For BP (wurtzite), the biaxial strain in the (11-20) plane is sought that brings the density to 3.01 g/cm³, within 0.01 g/cm³, using LDA calculations in VASP. No setting other than 0, +0.75, +1.5 and +2.25 % can be run.

Starting at 0 %, the value is 3.05 g/cm³.

The current value is too high, and stretching a crystal usually lowers its density. This points to +0.75 % as the next setting. It gives 3.01 g/cm³. The result lies close enough to 3.01 g/cm³, within the tolerance, and the search is complete.